Using CHGNet 0.3.0 in the chgnet package, we searched for the strain along [001] under uniaxial stress giving a transverse strain of -0.284 % for TiVO4 (I-4m2), to within 0.030 %. Only the settings -1, -0.5, +0.5 and +1 % were accessible to the calculations.

The search began at -1 %, with a result of 0.319 %. The result so far was too high. It is known that a crystal that is stretched in one direction usually shrinks across it, so +0.5 % was chosen next and gave -0.138 %.

From a straight line through the last two points, the target lay at about +0.98 %. The run at +1 %, the nearest setting, gave -0.292 %. It was within the tolerance, so the search stopped there.